This section identifies which of 9 crystals of space group P3m1 that contain selenium reaches a band gap of 0.200 eV to within 0.030 eV. Each candidate is calculated in turn with PBE+D3 in SIESTA 5.4.2.

The volume per atom of each candidate is known from earlier calculations and is listed below.

```
candidate	volume per atom (Å³)
Hg4TeSeS2	29.59
Zn3CdSe4	24.61
HgPbSe2	33.90
MgZn3Se2S2	21.83
Cd5HgSe4S2	27.15
Zn2TeSe	26.42
Cd5SnSe4S2	28.48
MgCd5Se4S2	26.76
Ga4TeSeS2	25.14
```

Among crystals of space group P3m1 that contain selenium, a larger volume per atom mostly goes with a smaller band gap, according to earlier results. The search uses this trend. The first candidate is Zn3CdSe4, with a calculated band gap of 0.996 eV. To lower the result, we select Hg4TeSeS2, with a larger volume per atom of 29.59 Å³. Its value is 0.000 eV. A straight line through the two most recent results meets the target at a volume per atom near 28.59 Å³. The nearest remaining candidate, Cd5SnSe4S2 with 28.48 Å³, gives 0.787 eV. No untried candidate has a volume per atom in the interval from 28.48 Å³ to 29.59 Å³, which is where the results and the search rule locate the wanted crystal. The search therefore stops here. The nearest result was that of Hg4TeSeS2, 0.000 eV.